# Matching a wanted band gap within crystals of three elements

We seek a crystal among 13 crystals of three elements with a band gap of 2.080 eV, within 0.100 eV. The band gap is computed for one candidate at a time. The calculations use SCAN0 in VASP.

From earlier calculations we have the following mean nearest-neighbour distances.

| candidate | mean nearest-neighbour distance (Å) |
|---|---|
| ZnAl2Te4 (P-42m) | 2.6295 |
| GaAlN2 (Cmmm) | 1.8778 |
| CdGeAs2 (I-42d) | 2.4739 |
| Li2SnTe3 (Imm2) | 2.7194 |
| Al2HgTe4 (P-42m) | 2.6554 |
| CaAl2Te4 (P-42m) | 2.6857 |
| LiAgTe (half-Heusler) | 2.7942 |
| CdGeP2 (I-42d) | 2.3778 |
| LiAgS (half-Heusler) | 2.5725 |
| CdGeN2 (I-42d) | 1.9510 |
| Al2CdTe4 (P-42m) | 2.6570 |
| LiAgSe (half-Heusler) | 2.6581 |
| LaCuO2 (R-3m) | 1.9566 |

We limit the rule to crystals of three elements. For these, earlier results show that a larger mean nearest-neighbour distance mostly means a smaller band gap. The next candidate is chosen accordingly. The first candidate is CdGeP2. Its band gap comes out as 2.628 eV. This is too high. So a crystal with a larger mean nearest-neighbour distance comes next. That is LiAgS, with a mean nearest-neighbour distance of 2.5725 Å. It gives 2.267 eV. The linear estimate from the last two results is a mean nearest-neighbour distance of about 2.6734 Å. The closest remaining candidate is CaAl2Te4, with 2.6857 Å. Its result is 2.804 eV. The value for CaAl2Te4 moved further from the target. The tendency with mean nearest-neighbour distance does not hold here. The search proceeds. With the result above the target, we try LiAgTe, whose mean nearest-neighbour distance of 2.7942 Å is larger. Its result is 2.025 eV. This matches the target of 2.080 eV. The crystal sought is found after four runs.